Runs with PBEsol in VASP search for the share of Si replaced by Sn that brings the effective electron mass of Si2GeN4 (P2_1/m) to 0.37 mₑ, within 0.01 mₑ. Runs are possible only at 25, 50, 75 and 100 %.

A first calculation at 100 % returns 0.13 mₑ. Already at an end of the range, the first run gave a value that is too low. That leaves settings on one side only. Next is 75 %, which gives 0.20 mₑ. The last two results, joined by a straight line, point to about 14 %. At 25 %, the closest setting, the value is 0.37 mₑ. Close enough to 0.37 mₑ. The search stops after three runs.